Among 13 crystals of space group Pmm2, a crystal with a mean nearest-neighbour distance of 2.57 Å, within 0.02 Å, is sought. Calculations with PBEsol in VASP 6.6.1 are carried out for one candidate after another.

Below, the mean atomic mass, already known for every candidate, is listed.

| candidate | mean atomic mass (u) |
|---|---|
| ZrTaC2 | 74.05 |
| Si11C | 26.75 |
| MoSnPbC | 108.47 |
| CoCu5AgPt | 84.95 |
| Al4BiSb3 | 85.27 |
| Ge5Sn3 | 89.91 |
| In2Ni3Cu3 | 74.54 |
| Ba3MgSn4O12 | 55.16 |
| HfCrN2 | 64.62 |
| Hg4TeSeS2 | 134.13 |
| Mn4Pb4As3P | 108.69 |
| LaPt2GePb | 161.78 |
| Mo2AsN | 70.21 |

Among crystals of space group Pmm2, a higher mean atomic mass has mostly been found together with a larger mean nearest-neighbour distance in earlier results, and the selection was guided accordingly.

The first candidate is Ba3MgSn4O12, and its mean nearest-neighbour distance comes out as 2.14 Å. Since the value is too low, a candidate with a higher mean atomic mass is chosen. Hg4TeSeS2 (134.13 u) gives 2.61 Å. The last value lies above the target. Moving to a lower mean atomic mass, Mn4Pb4As3P (108.69 u) is calculated, and 2.56 Å is obtained. The target 2.57 Å is thereby met, so this crystal was taken as the one looked for.